## Finding the pressure that gives AuSn (NiAs type) a set basal-plane Drude plasma energy

We sought the pressure at which the basal-plane Drude plasma energy of AuSn (NiAs type) reached 7.66 eV to within 0.01 eV, using PBEsol calculations in VASP 6.6.1. The available runs covered 0, 1, 2 and 4 GPa and no other settings.

We started at 0 GPa, which gave 7.59 eV. With the first run at one end of the range and its value too low, the remaining settings all lay on one side. We ran 1 GPa next and obtained 7.63 eV. A linear estimate from the last two runs put the target near 1.8 GPa, so we ran at 2 GPa, the closest setting available. It gave 7.66 eV. The value was within the tolerance, which ended the search.